Search over biaxial strain in its plane for a target band gap of WMo3S8 (single layer)

The aim was to find the biaxial strain in its plane at which the band gap of WMo3S8 (single layer) reached 1.503 eV, within 0.030 eV. This was answered with PBE calculations in VASP. No runs were possible between or beyond the listed settings, which were 0, +0.8, +1.6 and +3.2 %.

The search began at 0 %, which gave 1.690 eV. With the first run already at the end of the available settings and its result too high, only one side was left to search. The run at +1.6 % followed and gave 1.337 eV. A linear estimate from the last two runs put the target at about +0.85 %. The run was made at +0.8 %, the nearest available, and gave 1.514 eV. With this the target was reached within the tolerance. The search took three runs in total.